The task is to pick out, from 13 point defects in crystals that contain sulfur, a crystal whose defect formation energy is -0.894 eV within 0.200 eV. Candidates are run one after another with PBE+D3 in CP2K 2026.2.

Previously calculated maximum shift of a host atom per candidate:

```
candidate  crystal structure                                                                      defect  max. shift of a host atom (Å)
Sn2TeSeS2               P3m1                                                Te vacancy, cell of 23 atoms                          0.352
Ag3SbS3                  R3c                                                Sb vacancy, cell of 27 atoms                          0.242
La2SO2                 P-3m1                                                 S vacancy, cell of 29 atoms                          0.022
Sn4Se3S5                  Pm                           Se-on-Sn antisite (site 3 of 4), cell of 24 atoms                          0.057
MgS                rock salt                                                 S vacancy, cell of 31 atoms                          0.084
SiSnSe2S2                 Pm                         S vacancy (next to 2 Si and 1 Sn), cell of 23 atoms                          1.363
Sb2Te2S                   P1                            Te-on-S antisite (site 1 of 3), cell of 30 atoms                          0.155
Sn2TeS3                 P3m1                                   S vacancy (site 1 of 3), cell of 23 atoms                          0.669
Al2SeS                 P-6m2  S interstitial, +1.5% biaxial strain in the (0001) plane, cell of 33 atoms                          0.685
Al4Se3S                 P3m1                                  Se vacancy (site 3 of 3), cell of 31 atoms                          0.237
Cd3SeS2                 P3m1                                           Cd interstitial, cell of 37 atoms                          0.169
Sn4SeS7                   Pm                                   S vacancy (site 4 of 7), cell of 23 atoms                          0.678
Cu2ZnSnS4              I-42m                                                Zn vacancy, cell of 31 atoms                          0.133
```

Earlier results for point defects in crystals that contain sulfur show that those with a larger maximum shift of a host atom mostly have a lower defect formation energy. Used this to choose the next candidate.

Run 1: the Zn vacancy in Cu2ZnSnS4, with a defect formation energy of 2.231 eV.

Since the last result is too high, tried the S interstitial in Al2SeS (a larger maximum shift of a host atom, 0.685 Å) and got -0.948 eV.

Match found: this is the crystal that was looked for. Search closed.